# Finding the biaxial strain in the (001) plane at which SiGe5N8 (Pm) reaches a target mean nearest-neighbour distance

Target: a mean nearest-neighbour distance of 1.7953 Å ± 0.0010 Å for SiGe5N8 (Pm). Runs with PET-MAD-S 1.6+D3(BJ) in UPET vary the biaxial strain in the (001) plane until the target is met. Runs are possible only at -1.5, -0.75, 0, +0.75 and +1.5 %.

The first try uses +1.5 % and yields 1.8076 Å.

Because stretching a crystal usually moves its atoms apart, a value that is too high calls for a step toward 0 %. That run yields 1.7981 Å.

The linear estimate from the last two runs is about -0.44 %. We run at -0.75 %, the closest available setting, and get 1.7929 Å.

-0.75 % and 0 % sit next to each other in the list of settings. Their results enclose 1.7953 Å, but each misses it by more than the tolerance. The search stops here with -0.75 % as the closest, at 1.7929 Å. A straight line between the two points crosses the target near -0.40 %.